# Search among crystals that contain oxygen for a crystal with a specified density

From 11 crystals that contain oxygen, a crystal with a density of 5.24 g/cm³, within 0.10 g/cm³, was sought. Each candidate was calculated individually with PBE+U in SIESTA 5.4.2. The following table gives the mean atomic mass of each candidate, which was available beforehand.

\begin{tabular}{lrr}
\hline
candidate & structure & mean atomic mass (u) \\
\hline
TaPO5 & C2/m & 41.7 \\
HfTiSiSnO8 & I-4m2 & 41.8 \\
BaSrSnPbO6 & P3m1 & 64.7 \\
HfGeO4 & Cmmm & 52.5 \\
SrTi2PbO6 & Pmm2 & 48.7 \\
MnHO2 & P2\_1/c & 22.0 \\
Li2PtP2O7 & Imma & 31.9 \\
TiSnO3 & cubic perovskite & 42.9 \\
CuPb2BrO2 & R-3m & 98.3 \\
SrCaTi2O6 & P4/mmm & 31.9 \\
TaVO5 & C2/m & 44.6 \\
\hline
\end{tabular}

Candidates were selected using the trend found earlier for crystals that contain oxygen: a higher mean atomic mass mostly came with a higher density.

1. The first candidate was HfTiSiSnO8, for which the density came out as 5.86 g/cm³.
2. The next candidate, Li2PtP2O7, was chosen for its lower mean atomic mass of 31.9 u, because the previous value was too high. It gave 4.09 g/cm³.
3. The straight line through the previous two results reached the target at a mean atomic mass of about 38.3 u. Among those left, TaPO5 was nearest, at 41.7 u, and its result was 5.28 g/cm³.

With this result, the crystal that was looked for had been found.